Choosing the pressure for a desired mean nearest-neighbour distance in Si2GeO6 (C222)

The target is a mean nearest-neighbour distance of 1.641 Å for Si2GeO6 (C222), with a tolerance of 0.001 Å, and the setting to be varied is the pressure. The calculations are done with PBE in GPAW 26.7.0. Only the settings 0, 2, 4, 6 and 8 GPa are available for the runs.

The first calculation, at 0 GPa, gives 1.648 Å. Pressure usually brings the atoms closer together, as is known from physics. With the current value too high, this fixes the side on which the next setting lies, and 4 GPa was therefore run. Its result was 1.636 Å. The last two runs define a straight line that crosses the target at about 2.3 GPa. Of the available settings, 2 GPa is closest, and it yields 1.642 Å. With 1.642 Å at 2 GPa, the target of 1.641 Å is met, after three runs in total.